Which of 11 films that contain titanium has a work function of 4.80 eV, within 0.05 eV? To answer this, I calculated the work function of one candidate after another with LDA in Quantum ESPRESSO. The table below gives the mean nearest-neighbour distance of every candidate, taken from earlier calculations.

```
candidate       crystal structure                     film  mean nearest-neighbour distance (Å)
ZrTiN(100)                 Pmn2_1                    6.3 Å                                 2.01
TiMoN2(11-20)               P-6m2                    4.3 Å                                 1.95
TiB(001)                     Pnma                    4.5 Å                                 1.94
Ti3Mo2Si5(010)                  –  10 Å, Mo at the surface                                 2.60
TiMo(010)                    Cmme                    4.5 Å                                 2.57
Ti2CN(11-20)                 R-3m                    7.5 Å                                 2.03
TiSi2(001)                   Cmcm                    5.3 Å                                 2.45
TiVSi4(010)                  Amm2                    5.1 Å                                 2.44
TiVCN(11-20)                  R3m                    5.8 Å                                 1.94
Ti2O3(0001)                  R-3c                    6.9 Å                                 1.89
TiWCN(11-20)                 P3m1                    5.7 Å                                 2.02
```

For films that contain titanium, earlier calculations show that the work function mostly rises with the mean nearest-neighbour distance: a larger mean nearest-neighbour distance usually comes with a larger work function. This guided my choice. The work function of TiSi2(001), the first candidate, is 4.69 eV. To raise the result, I turned to TiMo(010), which has a larger mean nearest-neighbour distance of 2.57 Å. Its result is 4.80 eV. The search therefore ends here, with this crystal as the one sought.